Screening crystals that contain boron for a chosen minimum direct gap

Our task is to find, among 10 crystals that contain boron, a crystal with a minimum direct gap of 2.361 eV, within 0.100 eV. Each candidate is calculated in turn with PW91, using SIESTA. All crystal structures had first been relaxed with PBE, and the calculations were then carried out on those structures.

As a guide, the following table gives the known mean atomic mass of each candidate.

```
candidate  structure  mean atomic mass (u)
AlGaBP3       C222_1                 33.41
AlBN2           P3m1                 16.45
Al5In2BN8       P3m1                 30.46
AlB2P3          P3m1                 23.59
Al2BAs3         P3m1                 48.26
CaPtB2O6         R-3                 35.28
HfB2O5        P2_1/c                 35.01
Al2B3N5           Cm                 15.64
NbBO4       I4_1/amd                 27.95
Al5Ga2BN8       P3m1                 24.83
```

Among crystals that contain boron, a higher mean atomic mass has mostly gone together with a smaller minimum direct gap in earlier results. We use this trend to decide which candidate to try next. For the first candidate, Al2B3N5, the minimum direct gap comes to 2.996 eV. This is too high, so a crystal with a higher mean atomic mass is chosen next: AlBN2, with a mean atomic mass of 16.45 u. It gives 5.062 eV. The rule of thumb fails for AlBN2, whose result lies further from the target, and this reminds us that the mean atomic mass is not the only influence. We carry on with the search. Since the result is too high, HfB2O5 comes next. Its mean atomic mass of 35.01 u is higher. The calculation gives 4.545 eV. As the last result is too high, we pick Al2BAs3, whose mean atomic mass of 48.26 u is higher, and find 0.419 eV. As the last result is too low, we pick CaPtB2O6, whose mean atomic mass of 35.28 u is lower, and find 2.348 eV. Since this is within the tolerance of the target, this crystal is the one we were looking for.